For TiFe3Co2 (Cmmm), we search for the biaxial strain in the (010) plane that yields a density of 7.66 g/cm³ within 0.01 g/cm³, running EAM calculations in LAMMPS 22 Jul 2025. Only the settings -3, -2, -1 and 0 % enter the calculations, so the answer must come from among them.

Starting at -2 %, we find 7.76 g/cm³.

The search now has a value that is too high. Because stretching a crystal usually lowers its density, it turns to -1 %, and this run produces 7.66 g/cm³. This is within the tolerance of the target value, so the search ends.